**Locating the strain along [11-20] under uniaxial stress that sets the band gap of AlBN2 (P3m1)**

We searched for the strain along [11-20] under uniaxial stress at which the band gap of AlBN2 (P3m1) equals 3.966 eV to within 0.020 eV. All runs used PBEsol+D3(BJ) as implemented in Quantum ESPRESSO. No setting other than -3, -2, -1 and 0 % is accessible to the calculations.

A first calculation at -2 % yielded 3.815 eV. Since one run alone gives no direction and the value was too low, a second run followed at -3 %. It yielded 3.711 eV. A straight line through the last two runs reaches the target at about -0.5 %. The nearest available setting is -1 %, which gave 3.910 eV. From the last two runs, a linear estimate puts the target at about -0.4 %. The run at the nearest setting, 0 %, yielded 3.997 eV. No available setting meets the tolerance. The results for -1 % and 0 %, two adjacent settings, lie on either side of 3.966 eV. The better of these is 0 %, giving 3.997 eV. Interpolating linearly between them, the target would be reached at about -0.4 %.